### Search over thickness of a film with (110) faces for a chosen minimum direct gap of CdSe (zinc blende)

This search sought the thickness of a film with (110) faces giving CdSe (zinc blende) a minimum direct gap of 1.21 eV, within 0.02 eV. All runs used PBE with GPAW. Runs were possible only at 6.6, 8.8, 11 and 13.2 Å.

The first run, at 6.6 Å, gave 1.45 eV. An initial value above the target, obtained at the limit of the range, left settings on only one side to try. Next was 8.8 Å: 1.35 eV. The direction was right, the step too small. The next run, at 13.2 Å, gave 1.12 eV. The target lay between the results at 8.8 Å and 13.2 Å, so the next run was at 11 Å, between them. It gave 1.21 eV. The tolerance was met at this point, and the search for 1.21 eV was complete.